Target minimum direct gap: a search among crystals that contain aluminium

The aim is to find, among 17 crystals that contain aluminium, one with a minimum direct gap of 1.06 eV within 0.20 eV. Candidates are calculated one by one using HSE06 in PySCF 2.15.1. All structures were first relaxed with PBE and then used unchanged in the calculations. The table below gives the known mean atomic mass of every candidate.

| candidate | structure | mean atomic mass (u) |
|---|---|---|
| AlCuSe2 | I-42d | 62 |
| AlN | WC type | 20 |
| AlGaInAs3 | P3m1 | 73 |
| ScAlN2 | P4/mmm | 25 |
| ScAl3N4 | P-43m | 23 |
| AlGaIn2Sb4 | P-4m2 | 102 |
| Ga3AlAs4 | P-43m | 67 |
| GaAl3N4 | P-43m | 26 |
| LaAlO3 | P3m1 | 43 |
| AlGa2Sb3 | P3m1 | 89 |
| AlIn3P4 | Pmm2 | 62 |
| Al4Sb2AsP | Pm | 57 |
| AlGaInN3 | P3m1 | 42 |
| AlInP2 | R3m | 51 |
| LiAlC | P6_3/mmc | 15 |
| InAlN2 | P4/mmm | 42 |
| Al3SbAs2 | P3m1 | 59 |

In earlier results for crystals that contain aluminium, crystals whose mean atomic mass is higher mostly have a minimum direct gap that is smaller. This trend steers the search.

For the first candidate, AlGa2Sb3, the result is 0.62 eV.

As the value falls short of the target, a crystal with a lower mean atomic mass is chosen next. This is AlGaInAs3, at 73 u, and the result is 0.52 eV.

Against the rule of thumb, AlGaInAs3 takes the value further from the target. Clearly the mean atomic mass is not all that matters, and the search goes on. Since the value is too low, AlCuSe2 is tried next because of its lower mean atomic mass of 62 u. Its result is 1.77 eV.

From the last two results, a linear estimate places the target at about 68 u in mean atomic mass. Among those left, Ga3AlAs4 is nearest, with 67 u, and returns 1.17 eV.

The value is close enough to 1.06 eV, so this is the crystal required.